The search covers 14 crystals that contain germanium, looking for a formation energy of -1.97 eV/atom give or take 0.09 eV/atom. Each candidate is calculated in turn, with MACE-MPA-0 in MACE. Each candidate has a known volume per atom from earlier calculations. They are as follows.

```
candidate,structure,volume per atom (Å³)
Pt6SiGe2,P-6,15.488
ZnGeSn2O6,R3,12.558
CoIrGe2,P2_1,13.871
HfSiGe2O8,Pm,9.950
SiGe2SnO8,Pmm2,10.000
ZnIn2GeO6,P4/mmm,11.351
Si5GeN8,I-4,10.053
NdAu2Ge2,I4/mmm,20.906
GeSiC2,P-4m2,11.434
Si2Ge3C,P3m1,18.384
Si4Ge4SnPb3,Cm,27.137
SiGeSn2O8,I-4,10.410
Si4Ge7Sn,Cm,23.293
Hf2Co3Si3Ge,Amm2,14.094
```

For crystals that contain germanium, earlier results link a larger volume per atom with a higher formation energy in most cases. That trend steers the choice of candidate. Starting with Si5GeN8, the result is -0.87 eV/atom. Since the value is too high, HfSiGe2O8 is chosen for its smaller volume per atom of 9.950 Å³. Its result is -2.44 eV/atom. Since the value is too low, SiGe2SnO8 is chosen for its larger volume per atom of 10.000 Å³. Its result is -1.97 eV/atom. Having found the crystal that meets the target, the search stops after three runs.